Which strain along [100] under uniaxial stress gives Y2ZrCdO6 (P2_1/c) a volume per atom of 14.145 Å³, within 0.020 Å³, is the question here, and calculations with PBE in VASP settle it. Runs are available at -3, -1.5, 0, +1.5 and +3 % and at no other settings.

At +1.5 %, the first calculation yields 14.249 Å³. The value so far is too high. Since stretching a crystal usually gives it more volume, the search moves to 0 %, which gives 14.140 Å³. This is within the tolerance of the target value, so the search ends. The runs, interpolated, give exactly 14.145 Å³ at about +0.07 %.